**Finding a crystal with a target band gap among crystals that contain aluminium**

Our question is which of 12 crystals that contain aluminium has a band gap of 4.098 eV, allowing a tolerance of 0.100 eV. We calculate the band gap with HSE06@PBE in GPAW, one candidate after another. The structures used here were not relaxed with the same method but had been relaxed beforehand with rev-vdW-DF2.

For each candidate the mean atomic mass is known in advance, as the following table shows.

```
candidate  structure  mean atomic mass (u)
Al2B3PN4          Cm                    17
AlN         P6_3/mmc                    20
AlSbO3          P4mm                    39
AlBN2          P-3m1                    16
AlBN2           P3m1                    16
AlB3N4          Pmm2                    14
YAlB2N4         P3m1                    24
AlB3PN3         Imm2                    17
AlBN2           C2/m                    16
AlB3N4            Pm                    14
AlIn2N3         Cmcm                    50
InAlN2          Pmma                    42
```

Earlier work on crystals that contain aluminium shows a trend that helps here, since a higher mean atomic mass tends to come with a smaller band gap. Following this trend, we can pick the next candidate more sensibly.

1. Our first choice is InAlN2. Its band gap turns out to be 1.660 eV.
2. This is too low, so we next try a crystal with a lower mean atomic mass: AlBN2 (P-3m1), whose mean atomic mass is 16 u. It gives 3.425 eV.
3. That falls short of the target, so we move to a lower mean atomic mass and calculate AlB3N4 (Pmm2) (14 u). The result is 4.072 eV.

That is close enough to 4.098 eV, which makes this crystal the one we wanted. We needed three runs to find it.